**Target effective hole mass among crystals of space group Fm-3m that contain oxygen**

The question is which of 9 crystals of space group Fm-3m that contain oxygen reaches an effective hole mass of 0.51 mₑ, within 0.03 mₑ. I compute the candidates one by one with PBE in CP2K. The crystal structures had been relaxed with PBEsol before these calculations. Earlier calculations provide the minimum direct gap for each candidate, as follows.

| candidate | minimum direct gap (eV) |
|---|---|
| Ti2SnPbO6 | 1.2 |
| Ca6SnO8 | 3.3 |
| HfSnPb2O6 | 2.6 |
| LaYGa2O6 | 2.9 |
| Sr2ZrHfO6 | 3.6 |
| ZrTiPb2O6 | 2.5 |
| Ba2ZrHfO6 | 3.3 |
| TiSnPb2O6 | 2.5 |
| HfTiPb2O6 | 2.5 |

Earlier results for crystals of space group Fm-3m that contain oxygen show that those with a larger minimum direct gap mostly have a larger effective hole mass. I used this to choose among the candidates.

The first candidate is Ca6SnO8, with an effective hole mass of 1.01 mₑ.

Since the value is above the target, I choose ZrTiPb2O6, whose minimum direct gap is smaller at 2.5 eV. Its result is 0.44 mₑ.

Drawing a straight line through the last two results, I expect the target at a minimum direct gap of about 2.6 eV. HfSnPb2O6, with 2.6 eV, is nearest and gives 0.51 mₑ.

This is the crystal I was looking for.